The question here: at what biaxial strain in the (001) plane does the band gap of SiGeO4 (Cmmm) reach 4.80 eV, within 0.02 eV? We answer it with HSE06@PBE calculations in GPAW. Before these calculations, the crystal structures were relaxed with a different method, PBEsol. Only the settings -1, 0, +1 and +2 % can actually be computed here.

The first run, at 0 %, gives 5.05 eV. This lies above the target. To see which way the value moves, we run at +2 % as well and get 4.79 eV. This is within the tolerance, and no further runs are needed.